**Strain along [010] under uniaxial stress as a control on the volume per atom of Ga3InAs2N2 (Pm)**

This exercise finds the strain along [010] under uniaxial stress giving Ga3InAs2N2 (Pm) a volume per atom of 18.553 Å³, within 0.006 Å³. All runs are PBE calculations in VASP. The choice of settings is limited to -0.5, 0, +0.5 and +1 %.

We start at 0 % and obtain 18.473 Å³. The value so far is too low. Since stretching a crystal usually gives it more volume, the next run uses +0.5 %. It gives 18.514 Å³.

A straight line through the last two runs reaches the target at about +0.98 %. The nearest available setting is +1 %, which gives 18.553 Å³. This falls within the tolerance. The search is complete after three runs.